At which strain along [001] under uniaxial stress does the minimum direct gap of SiGeO4 (P2_1/c) reach 4.766 eV? A deviation of 0.005 eV is allowed. The runs use TASK in GPAW 26.7.0. The crystal structures were relaxed beforehand with r2SCAN. The settings at which a calculation may be performed are restricted to 0, +0.75, +1.5 and +2.25 %.

A first calculation at 0 % gives 4.803 eV. An end setting was tried first, and the value was too high. The remaining settings all lie on one side of it. Next comes +0.75 %, which gives 4.765 eV. This result is within the tolerance. In total the search used two runs.